The question was at which biaxial strain in the (0001) plane the strain normal to the plane of Pd4Se3S5 (R3) reaches 0.8 %, to within 0.2 %. I've tried to answer it with PBE calculations in CP2K 2026.2. We can run at -1.6, -0.8, +0.8 and +1.6 %, but not at anything in between or beyond those.

To begin with I did a run at -1.6 % and got 1.7 %. Because a crystal that is stretched in a plane usually gets thinner across it, a value that is too high tells you which side of the range to search. I therefore went to +0.8 % and got -0.8 %. A straight line through the last two runs reaches the target at about -0.74 %. The nearest available setting is -0.8 %, which gave 0.8 %. That falls within the tolerance, so no further runs were needed.